For ZnTe (wurtzite), the share of Te replaced by S that gives a mean nearest-neighbour distance of 2.375 Å, within 0.010 Å, is sought with PET-OMAD-S calculations in UPET 0.3.1. Only the settings 0, 16.7, 66.7, 83.3 and 100 % are available for runs.

At 0 %, the result is 2.629 Å.

The first run used the extreme setting and gave a value that is too high, so only settings on one side remain. The next is 16.7 %, which gives 2.500 Å.

Right direction, too short a step. The next run, at 66.7 %, gives 2.376 Å.

That meets the target of 2.375 Å within tolerance. The search stops here, after three runs.

Run log, in the order the calculations were made:

<table>
<tr><th>share replaced (%)</th><th>mean nearest-neighbour distance (Å)</th></tr>
<tr><td>0</td><td>2.629</td></tr>
<tr><td>16.7</td><td>2.500</td></tr>
<tr><td>66.7</td><td>2.376</td></tr>
</table>